We look for the biaxial strain in the (0001) plane that brings the strain normal to the plane of SiO2 (P3_221) to 0.5 %, with a tolerance of 0.1 %. The calculations use PBEsol as implemented in VASP 6.6.1. The calculations are limited to a fixed set of settings, namely -2.4, -1.2, +1.2 and +2.4 %.

A first calculation at +2.4 % yields −0.3 %. It is well established that a crystal that is stretched in a plane usually gets thinner across it. With the current value too low, the sensible next choice is −1.2 %, and it yields 0.2 %. A linear estimate from the last two results puts the target near −3.4 %. We therefore run at −2.4 %, the closest available setting, and obtain 0.5 %. With the result inside the tolerance around the target of 0.5 %, the search is complete.